The lattice parameter a of LuYO3 (P3m1) is to reach 3.396 Å, within 0.020 Å, by a suitable choice of share of Lu replaced by Al. Calculations with r2SCAN in VASP 6.6.1 find it. We may compute the crystal at 0, 33.3, 66.7 and 100 % and at no other setting.

Run 1, at 100 %, gives 3.306 Å. An end setting was used first and its value is too low. Only one side is left to search, and 33.3 % comes next, with 3.535 Å. A linear estimate gives about 74 %. The nearest setting that can be run is 66.7 %. It gives 3.388 Å. This matches 3.396 Å within the tolerance, which ends the search.